The aim is to find the biaxial strain in the (001) plane at which CsClO4 (F-43m) has a minimum direct gap of 7.944 eV within 0.006 eV, using PBE0@PBE calculations in GPAW 26.7.0. Crystal structures were taken from earlier PBE relaxations. Runs are available only at 0, +0.8, +1.6 and +2.4 %.

The search starts at +2.4 %, where the value is 7.872 eV. A run at one limit of the range gave a value that is too low. The search can only move inward from there. Next comes +0.8 %, with a result of 7.946 eV.

This meets the target of 7.944 eV within the allowed deviation. No further runs are needed. Between the runs, the interpolated setting for exactly 7.944 eV is about +0.843 %.